Calculations with PET-OMat-S in UPET were used to find the pressure giving Sr2ZrNbO6 (P4/mmm) a lattice parameter c of 8.20 Å, within 0.01 Å. Only the settings 0, 4, 8 and 16 GPa were available for the runs.

A first run at 16 GPa gave 8.04 Å. With the value so far too low, the search moved to the side indicated by the physics, because pressure usually shortens the lattice parameters. The run at 8 GPa gave 8.14 Å. A linear estimate from the last two runs put the target at about 3.2 GPa. The run was made at 4 GPa, the nearest available, and gave 8.20 Å. The result fell within the tolerance, and no further runs were needed.